The target was an electron affinity of 4.44 eV, within 0.02 eV, and the candidates were 8 films that contain phosphorus. I calculated them one at a time with PBE in CP2K. All structures had been relaxed with PBEsol first, and the calculations here were done on those. For each candidate, the band gap from earlier calculations is shown in the table.

| candidate | crystal structure | film | band gap (eV) |
|---|---|---|---|
| In3AsP2(11-20) | P3m1 | 4.2 Å | 1.728 |
| AlGa2AsP2(010) | Imm2 | 7.8 Å | 1.145 |
| Ga2AsP(010) | Cm | 5.9 Å | 0.952 |
| AlGa3As2P2(010) | Cm | 5.9 Å | 0.307 |
| B2PN(11-20) | R3m | 5.8 Å | 1.173 |
| BP(10-10) | wurtzite | 11.0 Å | 0.554 |
| Al2SbP(11-20) | P3m1 | 8.2 Å | 1.286 |
| In3SbAsP(010) | Imm2 | 8.7 Å | 0.708 |

Earlier results for films that contain phosphorus showed that those with a larger band gap mostly had a smaller electron affinity, so I used that to guide the choice.

I started with In3SbAsP(010), which gave 3.99 eV. The result fell short, so the next pick was AlGa3As2P2(010), which has a smaller band gap (0.307 eV). That gave 5.01 eV. From a linear estimate based on the last two results, the target corresponded to a band gap of roughly 0.531 eV. The closest remaining candidate was BP(10-10), at 0.554 eV, which gave 4.44 eV. That was within the tolerance of the target, so this crystal was the one I was looking for.